Search over biaxial strain in the (001) plane for a given density of SiGe6Sn (Cm)

For SiGe6Sn (Cm), the density depends on the biaxial strain in the (001) plane. Runs with PET-OMAD-S in UPET find the biaxial strain in the (001) plane that gives 5.19 g/cm³, within 0.02 g/cm³. The available settings are -3, -1.5, 0, +1.5 and +3 %. No other setting can be run.

At 0 %, the first run gives 5.08 g/cm³. Result so far: too low. From physics, stretching a crystal usually lowers its density. The search therefore continues with −1.5 %, which gives 5.18 g/cm³. This is close enough. The search stops.